We looked for a crystal with a formation energy of -1.75 eV/atom, within 0.07 eV/atom, among 9 crystals that contain tin. Each candidate was calculated in turn with PBEsol in VASP 6.6.1.

Values of the mean nearest-neighbour distance, known for each candidate from earlier work, are given in the table below.

```
candidate,structure,mean nearest-neighbour distance (Å)
Ca3SnO,Pm-3m,2.588
HfSn3S8,I-42m,2.480
MgSnO2,P-4m2,2.083
BaSnS2,R-3m,3.006
Au12Sn3Sb,Pmm2,2.900
Sn4Se3S5,R3m,2.608
InSn,NiAs type,3.060
GeSnPb2,P-4m2,2.797
NiCuSn2,P-3m1,2.557
```

Earlier results for crystals that contain tin had shown that those with a larger mean nearest-neighbour distance mostly had a higher formation energy, and this guided the choice.

The first candidate was BaSnS2, whose formation energy came out at -1.22 eV/atom. This was too high, so a crystal with a smaller mean nearest-neighbour distance was taken next: GeSnPb2, whose mean nearest-neighbour distance was 2.797 Å. It gave 0.25 eV/atom. For GeSnPb2, the value moved away from the target rather than toward it. This showed that the mean nearest-neighbour distance did not decide everything, and the search was continued. Since the result was too high, the search moved to MgSnO2, a crystal with a smaller mean nearest-neighbour distance of 2.083 Å. Its value was -1.70 eV/atom. It was thus the crystal that had been looked for, with a result matching the target of -1.75 eV/atom.